## Screening crystals that contain gold for a target mean nearest-neighbour distance

We are given 9 crystals that contain gold and wish to find one whose mean nearest-neighbour distance lies within 0.0300 Å of 2.5440 Å. The mean nearest-neighbour distance is computed for a single candidate at a time, with PBEsol in VASP 6.6.1.

The table lists the candidates together with their mean atomic masses, which are already known.

| candidate | mean atomic mass (u) |
|---|---|
| GaCu2Au (Heusler) | 98.45 |
| GaAuSn2O6 (R3) | 60.01 |
| CuAuSn2 (Pmma) | 124.48 |
| YTlAu2 (Heusler) | 171.81 |
| Ni4CuAuSn2 (R-3m) | 91.59 |
| Zn2AuSbO4 (P2/m) | 64.19 |
| In2Au3 (C2/m) | 164.11 |
| EuAu5 (P6/mmm) | 189.47 |
| Al2Au2C3 (R3m) | 69.13 |

Previous results for crystals that contain gold suggest that a higher mean atomic mass generally accompanies a larger mean nearest-neighbour distance. The choice of candidate is guided by this.

For the first candidate, YTlAu2, we obtain a mean nearest-neighbour distance of 3.0125 Å. The result is above the target. The next candidate should have a lower mean atomic mass, and GaCu2Au, at 98.45 u, gives 2.6112 Å. The straight line through the last pair of results reaches the target at a mean atomic mass of about 86.17 u. We therefore take Ni4CuAuSn2, whose mean atomic mass is 91.59 u, and find 2.5358 Å. This is the crystal we were looking for, so the search ends here.